Adjusting the biaxial strain in the (010) plane to set the band gap of Ga3In2As3P2 (Cm)

We seek the biaxial strain in the (010) plane at which Ga3In2As3P2 (Cm) has a band gap of 1.03 eV, to within 0.01 eV, and determine it with HSE06@PBE calculations in GPAW. A word on the structures: they were relaxed with PBEsol before the calculations reported here. Only a discrete set of settings can be examined here, namely 0, +0.5, +1 and +1.5 %.

A first calculation at 0 % yields 1.22 eV. The first run used a setting at one end of the available range, and its value came out too high. Only the settings on one side of it therefore remain, and the next is +0.5 %, which gives 1.13 eV. The last two runs, joined by a straight line, point to roughly +1.06 %. At +1 %, the nearest available setting, the result is 1.03 eV. This lies within the tolerance of the target, so the search ends after three runs.